The task is to find the pressure that gives SrCaNbFeO6 (F-43m) a volume per atom of 11.1 Å³, to within 0.1 Å³. The volume per atom is calculated with PET-OMat-S in UPET 0.3.1. Calculations can be run only at the settings 0, 5, 10 and 20 GPa.

At 0 GPa, the calculation yields 12.3 Å³. The value so far is too high. It is known that pressure lowers the volume per atom. The next setting is therefore 5 GPa, on the side this points to. It gives 11.8 Å³. The last two runs define a straight line. It meets the target at roughly 12.0 GPa, so the next run is at 10 GPa. The value is 11.5 Å³. A straight line through the last two runs reaches the target at about 16.7 GPa. The nearest available setting is 20 GPa, and it gives 11.1 Å³. The tolerance is satisfied. The search therefore ends.